Searching films with (001) faces for a chosen ionisation energy

Target: an ionisation energy of 7.22 eV, within 0.10 eV. The candidates are 12 films with (001) faces. We run HSE06@PBE calculations in GPAW 26.7.0, one crystal after another. Before these calculations, all structures had been relaxed with PBEsol. For each candidate, the band gap is known from earlier calculations. The table lists these values.

| candidate | crystal structure | film | band gap (eV) |
|---|---|---|---|
| MgTa2O6(001) | P4_2/mnm | 4.6 Å | 3.660 |
| SnO2(001) | rutile | 4.8 Å | 2.023 |
| AgAsO2(001) | C2 | 6.3 Å | 3.532 |
| HfSO(001) | P2_13 | 8.4 Å | 3.315 |
| MgGeO3(001) | C2/c | 5.1 Å | 4.589 |
| PdPtSe4(001) | P2_1/c | 5.9 Å | 1.641 |
| TaAgS3(001) | Pnma | 6.1 Å | 1.591 |
| CsCl(001) | rock salt | 13.8 Å | 5.937 |
| Bi2O3(001) | Pccn | 5.6 Å | 2.534 |
| SiGeO4(001) | P2_1 | 14.0 Å | 4.596 |
| Li2PtF6(001) | P4_2/mnm | 4.6 Å | 4.672 |
| SnS2(001) | Fd-3m | 5.2 Å | 2.302 |

In earlier results for films with (001) faces, candidates whose band gap is larger mostly have an ionisation energy that is higher. We rely on this when choosing.

We start with TaAgS3(001). The result is 6.25 eV.

The result is below the target. The next candidate should have a larger band gap. We take Bi2O3(001), whose band gap is 2.534 eV, and get 7.22 eV.

This crystal meets the target of 7.22 eV within the tolerance. We stop here, after two runs.